Target: a minimum direct gap of 0.99 eV for Sn4TeSeS2 (Pm), with a tolerance of 0.01 eV. The setting to vary is the pressure, and the calculations use HSE06 in PySCF. The geometries were taken from an earlier relaxation with PBEsol. The settings available for the runs are 0, 1.5, 3 and 6 GPa, and no others.

We start at 0 GPa and get 1.08 eV. The value from the first run, made at the extreme setting, is too high. With only one direction left, we take 3 GPa next. The result is 0.91 eV. The linear estimate from the last two runs puts the target near 1.6 GPa. We run at 1.5 GPa, the closest setting available, and get 0.99 eV. This is within the tolerance, so the search ends here.